**Which of the crystals that contain silicon has the wanted volume per atom**

There are 12 crystals that contain silicon to choose from. We want one with a volume per atom of 51.02 Å³, give or take 0.90 Å³. We calculate one candidate at a time with PBE in VASP 6.6.1.

Below is the known mean atomic mass for each candidate.

| candidate | mean atomic mass (u) |
|---|---|
| Mg2Si3N (P-3m1) | 24 |
| Sr3Si2 (P6mm) | 64 |
| Si5Cl (P6/mmm) | 29 |
| W4Si (Pm-3m) | 153 |
| SiSnSeS2 (P4/nmm) | 58 |
| RbZr2Si3 (Pmm2) | 59 |
| Si8N (P6/mmm) | 27 |
| Ni16Si16H (P1) | 42 |
| TaSi6 (Pm-3m) | 50 |
| CrMo3Si8 (P4/mmm) | 47 |
| MgSiN (P-6m2) | 22 |
| Si2Br3 (P-3m1) | 59 |

For crystals that contain silicon, earlier results show that the mean atomic mass and the volume per atom mostly rise together. So a higher mean atomic mass points to a larger volume per atom. I chose candidates with this in mind.

For Si8N, the first candidate, we get 17.16 Å³. The value is too low, so the next crystal needs a higher mean atomic mass. We try Sr3Si2 (64 u) and get 50.56 Å³. The value is close enough to 51.02 Å³. This crystal is the answer.